Target: an effective electron mass of 0.701 mₑ within 0.010 mₑ, among 8 crystals of space group I4mm that contain oxygen. Each candidate was calculated individually with r2SCAN+rVV10 using VASP 6.6.1.

Values of the band gap from earlier calculations are collected below for all candidates.

| candidate | band gap (eV) |
|---|---|
| SrPb3O4 | 2.16 |
| Sr3PbO4 | 2.59 |
| ZrWO5 | 1.82 |
| Mg5CdPb6O12 | 1.56 |
| MgCdPb2O4 | 0.56 |
| HfWO5 | 1.95 |
| SnPb3O4 | 0.96 |
| WSnO5 | 2.57 |

Earlier results for crystals of space group I4mm that contain oxygen show that those with a larger band gap mostly have a larger effective electron mass. This trend guided the choice of candidates.

1. First, SnPb3O4 was calculated. The result is 0.307 mₑ.
2. The value lies below the target. ZrWO5, whose band gap is larger at 1.82 eV, was calculated next and gives 0.467 mₑ.
3. Since the value falls short of the target, SrPb3O4 was taken next because of its larger band gap of 2.16 eV. The result is 0.430 mₑ.
4. Against the rule of thumb, SrPb3O4 lies further from the target. Other factors than the band gap evidently matter. The search continues. Since the value falls short of the target, Sr3PbO4 was taken next because of its larger band gap of 2.59 eV. The result is 0.696 mₑ.

This crystal is the one sought, and the search ends after four runs.